This section determines the pressure at which the mean nearest-neighbour distance of Ge5Sn (Cm) reaches 2.482 Å, within 0.001 Å, using r2SCAN calculations in VASP. Calculations are available only at the settings 0.5, 1, 1.5 and 2 GPa.

The opening run is made at 1.5 GPa and gives 2.470 Å.

Physical reasoning fixes the next step. The present value is too low, and pressure usually brings the atoms closer together, so the search continues with 0.5 GPa, giving 2.482 Å.

This is within the tolerance, and the search ends after two runs.